**Strain along [100] under uniaxial stress as a control on the volume per atom of CdHgS2 (Cm)**

We ask at which strain along [100] under uniaxial stress the volume per atom of CdHgS2 (Cm) reaches 25.734 Å³, within 0.007 Å³, and answer this with PET-MAD-S 1.6 calculations in UPET 0.3.1. No settings other than -1, -0.5, 0, +0.5 and +1 % were considered in the runs.

Starting at 0 %, the result is 25.779 Å³.

The current value is too high, and the physics offers a clear guide here: stretching a crystal usually gives it more volume. Following this, the search turns to -0.5 %, where the value is 25.754 Å³.

Fitting a straight line to the last two results gives an estimate of about -0.90 %. The nearest available choice is -1 %, where the calculation returns 25.721 Å³.

It is not possible to reach 25.734 Å³ within the tolerance with the available settings. The two neighbouring settings -1 % and -0.5 % give results on either side of it, the closer being -1 % at 25.721 Å³. Taking a straight line between them, the target would correspond to about -0.80 %.